Finding a wanted formation energy within crystals of space group F-43m that contain nitrogen

This search looked for a formation energy of -1.1595 eV/atom, within 0.0400 eV/atom, among 9 crystals of space group F-43m that contain nitrogen. The formation energy was computed candidate by candidate with PBEsol in VASP 6.6.1. Values of volume per atom for all candidates were available from earlier calculations and are tabulated below.

```
candidate  volume per atom (Å³)
ZrSn5N8                   13.26
TiSi5N8                    8.75
TiSn5N8                   12.80
ZrSi4GeN8                  9.44
BaMgAgN                   20.78
HfSn5N8                   13.18
HfSi5N8                    9.15
Si5PbN8                    9.34
SiGe5N8                    9.67
```

Earlier data on crystals of space group F-43m that contain nitrogen linked a larger volume per atom with a higher formation energy in most cases. This relation, limited to crystals of space group F-43m that contain nitrogen, directed the search. For TiSn5N8, the first candidate, the result was -0.1676 eV/atom. Since the value exceeded the target, TiSi5N8 was chosen for its smaller volume per atom of 8.75 Å³. Its result was -1.1536 eV/atom. The match was found here, after two runs.